LiNbO3 (Pna2_1): finding the biaxial strain in the (001) plane that gives the wanted band gap

Aim: find the biaxial strain in the (001) plane at which LiNbO3 (Pna2_1) has a band gap of 3.075 eV, within 0.020 eV. The runs use RPBE in Quantum ESPRESSO. Before these calculations, all structures were relaxed with PBEsol. Runs can only be done at -1.2, 0, +1.2 and +2.4 %. Nothing in between is available.

We begin at +2.4 %, which gives 2.814 eV. As the opening run used the end-most setting and the result was too low, the search can only go one way from here. +1.2 % gave 3.077 eV. That is near enough to 3.075 eV. Search finished after two runs.